Which pressure brings the volume per atom of Ru2AsS (Pmm2) to 14.228 Å³? We accept results within 0.050 Å³. Each run is done with the unnamed plane-wave code at the LDA level. The list of possible settings is fixed: 0, 5, 10 and 15 GPa. Runs at other settings are not possible.

The first run, at 0 GPa, gives 14.619 Å³. So far the result is too high. From physics, pressure lowers the volume per atom. The next setting is chosen on the side this points to. 5 GPa gives 14.250 Å³. That is close enough to 14.228 Å³. We stop after two runs.